Finding the strain along [001] under uniaxial stress at which Si2GeSnO8 (Pm) reaches a target band gap

In this protocol the strain along [001] under uniaxial stress is varied until the band gap of Si2GeSnO8 (Pm), calculated with PBE0@PBE in GPAW, matches 5.01 eV within 0.01 eV. The crystal structures were taken from an earlier relaxation with r2SCAN. Runs are available at 0, +0.8, +1.6 and +2.4 % and at no other setting.

The search opens with a run at 0 %, which gives 5.04 eV.

With the first run placed at the outermost setting and its result above the target, every remaining candidate lies on one side. The next step is +0.8 %, and it gives 5.01 eV.

Since this falls inside the tolerance, the search ends, after two runs in total.